### Which biaxial strain in the (001) plane brings the mean nearest-neighbour distance of V3B2 (P4/mbm) to a set value?

For V3B2 (P4/mbm), find the biaxial strain in the (001) plane that gives a mean nearest-neighbour distance of 2.108 Å, to within 0.002 Å. You compute each setting with SevenNet-l3i5 in SevenNet 0.13.0. You can run the calculation only at -1.6, -0.8, 0, +0.8 and +1.6 %.

Run one uses 0 % and returns 2.091 Å. The current value is too low. From physics we know that stretching a crystal usually moves its atoms apart, so +0.8 % is the sensible next choice. It yields 2.100 Å. From a linear estimate, the target lies at about +1.51 %. You run the nearest setting, +1.6 %, which gives 2.109 Å. That meets the target within the tolerance. The search ends here, after three runs.